**Determination of the biaxial strain in the (10-10) plane at which Co4AgRh (P-6) attains a target density**

The aim was to find the biaxial strain in the (10-10) plane for which the density of Co4AgRh (P-6) equals 9.54 g/cm³ to within 0.03 g/cm³. To this end, PBE calculations were run with VASP 6.6.1. The accessible settings are restricted to 0, +1.5, +3 and +4.5 %, and no runs are possible at any other value.

A first calculation was made at 0 %, yielding 9.71 g/cm³. So far the result is too high. It is known that stretching a crystal usually lowers its density. Accordingly, +3 % is chosen as the next setting, and 9.37 g/cm³ is obtained. According to a straight line through the last two runs, the target lies at about +1.5 %. The closest setting available, +1.5 %, gave 9.54 g/cm³. The target of 9.54 g/cm³ is thus met within the tolerance, and the search is ended after three runs.